To find the pressure at which LaScO3 (P3m1) attains a minimum direct gap of 4.291 eV, within 0.008 eV, we performed a series of r2SCAN calculations with VASP. Since runs are possible only at 0, 1.5, 3 and 4.5 GPa, the answer is restricted to these values.

We began at 0 GPa, where the calculation yields 4.173 eV.

With the first run at the edge of the range giving too low a value, the search could continue in one direction only, and the run at 3 GPa then gave 4.268 eV.

The direction of the last step was correct, but its size was insufficient. A run further along, at 4.5 GPa, gives 4.308 eV.

Between the neighbouring settings 3 GPa and 4.5 GPa the result passes the target of 4.291 eV, yet neither setting gives a value within the tolerance, so the search concluded without a match. The nearer result belongs to 4.5 GPa (4.308 eV), and interpolating linearly suggests the target would be met at about 3.9 GPa.